### Matching the lattice parameter a of Sb2TeSe2 (R3m) to a target value through the share of Se replaced by S

Calculations with LDA in SIESTA are used to find the share of Se replaced by S at which Sb2TeSe2 (R3m) has a lattice parameter a of 7.0313 Å, to within 0.0060 Å. No settings other than 0, 25, 50, 75 and 100 % were considered in the runs.

The first calculation, at 25 %, results in 7.1024 Å. The value exceeds the target, but the direction of change cannot be told from a single run. A further run at 75 % gives 7.0172 Å. As the target falls between the values obtained at 25 % and 75 %, 50 % is chosen next, lying between them. The result is 7.0490 Å. The target of 7.0313 Å falls between the results for 50 % and 75 %, which are adjacent settings, yet neither result is within the tolerance. 75 % comes closest, at 7.0172 Å. A straight line between the two results gives about 64 %.